**Band gap of Nb2Pd3Se8 (Pbam) as a function of biaxial strain in the (001) plane**

For Nb2Pd3Se8 (Pbam), the band gap depends on the biaxial strain in the (001) plane. Using PBEsol in Quantum ESPRESSO, we search for the biaxial strain in the (001) plane that gives 0.468 eV, within 0.004 eV. Consider only -2, -1, 0, +1 and +2 %, since runs at any other setting are not possible here.

Start with -2 %. The result is 0.405 eV. The first value is too low, and it was obtained at an end of the range. Only one direction is left. Setting 0 % gives 0.447 eV. A straight line through the last two runs reaches the target at about +1.0 %. The nearest available setting is +1 %, which gives 0.468 eV. Since this agrees with the target 0.468 eV within the tolerance, the search stops here.

The following table lists each run in turn, from first to last.

```
strain (%),band gap (eV)
-2,0.405
0,0.447
1,0.468
```